# Looking through crystals that contain aluminium for the target longitudinal speed of sound

Task: among 12 crystals that contain aluminium, locate one whose longitudinal speed of sound lies within 0.2 km/s of 4.2 km/s. Each candidate gets its own PET-MAD-S 1.6 calculation in UPET.

The volumes per atom of the candidates come from earlier calculations and are listed below.

\begin{tabular}{lrr}
\hline
candidate & structure & volume per atom (Å³) \\
\hline
AlGa3P2N2 & Cm & 15.549 \\
YAl3In4N8 & Cm & 13.695 \\
Nb6AlIn & Pm-3 & 18.181 \\
AlGa4N5 & R3m & 11.187 \\
Al3SbAsP & P3m1 & 24.166 \\
Sc2AlIn3N6 & P31m & 14.233 \\
Al3In3Sb4As2 & P3m1 & 29.953 \\
MgAl2Se4 & spinel & 22.200 \\
Al3Ga3Cd2 & P-4m2 & 18.155 \\
Zn2AlAgSe3S & Cm & 22.784 \\
Al3Ga2InPN5 & Cm & 12.930 \\
Al2GaAuSb4 & Cm & 29.347 \\
\hline
\end{tabular}

Among crystals that contain aluminium, a larger volume per atom mostly goes with a lower longitudinal speed of sound, according to earlier results. The search uses this to pick candidates.

We begin the search at Al2GaAuSb4, which yields 3.6 km/s.

We need a higher value and turn to Zn2AlAgSe3S, with a smaller volume per atom of 22.784 Å³. It returns 4.3 km/s.

The result meets the target of 4.2 km/s, so this crystal is the answer.